**Choosing among crystals of two elements to match a set mean nearest-neighbour distance**

The aim is to find a crystal among 14 crystals of two elements whose mean nearest-neighbour distance is 2.35 Å, accurate to 0.03 Å. Candidates are run one at a time with SevenNet-l3i5 in SevenNet.

Below, each candidate is listed with its known mean atomic mass.

```
candidate,structure,mean atomic mass (u)
InP,rock salt,73
Cu2Te,C2/c,85
ReW2,Fmmm,185
Cr2B,I4/mcm,38
VF3,R-3c,27
WP,WC type,107
CrN,P6_3mc,33
Ru3W,P6_3/mmc,122
MnCd,CsCl type,84
Ti2O,CdI2 type,37
Zn3P2,P4_2/nmc,52
Mn2Sb,P4/nmm,77
Ga2O3,P-3m1,37
MgPd,CsCl type,65
```

For crystals of two elements, previous results suggest that the mean nearest-neighbour distance is usually larger when the mean atomic mass is higher. This steers the search.

1. A first calculation, for ReW2, yields a mean nearest-neighbour distance of 2.73 Å.
2. Since the value is too high, a crystal with a lower mean atomic mass comes next. That is Ru3W, at 122 u, and it yields 2.71 Å.
3. The result is too high. Choosing a lower mean atomic mass, we take InP, whose mean atomic mass is 73 u, and get 2.77 Å.
4. For InP, the result moves away from the target, which the rule of thumb did not lead us to expect. Other factors besides the mean atomic mass must play a part, so the search goes on. Since the value is too high, a crystal with a lower mean atomic mass comes next. That is VF3, at 27 u, and it yields 1.98 Å.
5. From a straight line through the last two results, the mean atomic mass we want is about 49 u. The nearest remaining candidate is Zn3P2 (52 u), giving 2.37 Å.

That matches the target of 2.35 Å, and the search stops after five runs.